Worked example: searching crystals of three elements for a target density

The task: among 11 crystals of three elements, find one with a density of 3.76 g/cm³, give or take 0.40 g/cm³. Each candidate is calculated separately with SevenNet-0, using SevenNet.

For every candidate the mean atomic mass is already known. Here it is:

| candidate | mean atomic mass (u) |
|---|---|
| TiTaW2 (Pmmm) | 149.1 |
| MnCuSe2 (R-3m) | 69.1 |
| WBi2O6 (Aea2) | 77.5 |
| CdSiP2 (R3m) | 50.6 |
| Zn2TeS (Cm) | 72.6 |
| Ni4Si3Ge (P2_1/m) | 49.0 |
| MgZnSe2 (P3m1) | 61.9 |
| AlPO4 (P3_121) | 20.3 |
| NiCu2Pt (P3m1) | 95.2 |
| Sr2PbO4 (I4/mmm) | 63.8 |
| LiAlF4 (R-3m) | 18.3 |

To choose the next candidate, we use a trend from earlier results for crystals of three elements: where the mean atomic mass is higher, the density is mostly higher too.

Our first calculation is for WBi2O6, and it gives a density of 8.87 g/cm³. That's above the target. Next is AlPO4, whose mean atomic mass is lower at 20.3 u, and it gives 2.45 g/cm³. This is too low, so a crystal with a higher mean atomic mass is chosen next: CdSiP2, with a mean atomic mass of 50.6 u. It gives 3.78 g/cm³. The result is close enough, so the search can stop here with this crystal.